Bi2TeI (R-3m): biaxial strain in the (0001) plane needed for a given density

At which biaxial strain in the (0001) plane does Bi2TeI (R-3m) have a density of 7.26 g/cm³? Tolerance 0.01 g/cm³. Runs use PBE+D3 in CP2K 2026.2. The available settings are -3.6, -2.4, -1.2 and 0 %. Nothing in between can be run.

First run at −3.6 %: 7.42 g/cm³. The result is too high. From physics, stretching a crystal usually lowers its density. So the search goes to −1.2 %. It gives 7.30 g/cm³. A line through the last two points hits the target near −0.4 %. Closest option is 0 %. Got 7.26 g/cm³. This is within the tolerance of the target. The search ends.